Screening crystals of space group P6_3mc by mean nearest-neighbour distance

Among 8 crystals of space group P6_3mc, we search for one whose mean nearest-neighbour distance is 2.54 Å within 0.02 Å. The candidates are calculated one by one with r2SCAN+D3(BJ)-ATM, using the unnamed code.

We start from the known mean atomic mass of each candidate, listed here.

| candidate | mean atomic mass (u) |
|---|---|
| Ga2InN3 | 49 |
| GaInTe2 | 110 |
| CaAlAsO | 39 |
| SnS2 | 61 |
| CaGaAsO | 50 |
| AlS | 30 |
| MoN | 55 |
| Ga2InAs3 | 80 |

In crystals of space group P6_3mc, as earlier results show, the mean nearest-neighbour distance is mostly larger when the mean atomic mass is higher. This served as our guide in the search. The search begins with CaAlAsO. Its mean nearest-neighbour distance is 2.07 Å. Too low, so we move to a higher mean atomic mass. The candidate Ga2InAs3 has 80 u and gives 2.48 Å. To bring the value up, we take GaInTe2, which has a higher mean atomic mass (110 u). This gives 2.68 Å. After three runs, the search ends without a match. The results so far and the rule that guided the search both point to a wanted crystal with a mean atomic mass between 80 u and 110 u, but none of the candidates not yet tried falls in that range. The closest result was that of Ga2InAs3, at 2.48 Å.